The aim is to find the biaxial strain in the (001) plane at which Zr3Hf2Ti3N8 (P2/m) has a mean nearest-neighbour distance of 2.1738 Å to within 0.0040 Å. Each run is a SevenNet-l3i5 calculation in SevenNet 0.13.0. Only -4.5, -3, -1.5 and 0 % can be used as settings for the runs.

At 0 %, the first calculation yields 2.1919 Å.
Because stretching a crystal usually moves its atoms apart, a value that is too high points to -3 % as the next setting. That run gives 2.1475 Å.
A linear estimate from the last two points gives about -1.2 %. The closest setting available, -1.5 %, gives 2.1763 Å.
The tolerance is met, and the search concludes.